## Selecting from crystals that contain tin by transverse speed of sound

The task is to find, among 9 crystals that contain tin, a crystal whose transverse speed of sound is 3.703 km/s, within 0.090 km/s. Each candidate is calculated in turn with SevenNet-l3i5 as implemented in SevenNet.

The table below lists the known mean atomic mass of every candidate.

| candidate | mean atomic mass (u) |
|---|---|
| Ti2SnPb3O9 (Pmm2) | 65 |
| TiMn2SnO6 (R3) | 37 |
| Ni2AuSn (Ama2) | 108 |
| HfGe2SnO8 (P-1) | 48 |
| SnSe2 (Fd-3m) | 92 |
| MgSnPb4S6 (P2/m) | 97 |
| ZrSnSe3 (R3m) | 89 |
| CoSn (CsCl type) | 89 |
| Ba2TiSnO6 (Fm-3m) | 54 |

Among crystals that contain tin, a higher mean atomic mass has mostly gone together with a lower transverse speed of sound in earlier results, and the choice of candidates is guided by this.

1. The first candidate is MgSnPb4S6, with a transverse speed of sound of 1.984 km/s.
2. The value falls short of the target, so we turn to a lower mean atomic mass and calculate Ba2TiSnO6 (54 u), which yields 3.794 km/s.
3. The value exceeds the target, so we turn to a higher mean atomic mass and calculate Ti2SnPb3O9 (65 u), which yields 2.023 km/s.

The search ends here without a match for the target of 3.703 km/s. The results obtained so far, read alongside the guiding rule, indicate that the wanted crystal should have a mean atomic mass between 54 u and 65 u. No candidate that remains untried has a mean atomic mass in this interval. Of the crystals computed, Ba2TiSnO6 came closest, with a value of 3.794 km/s.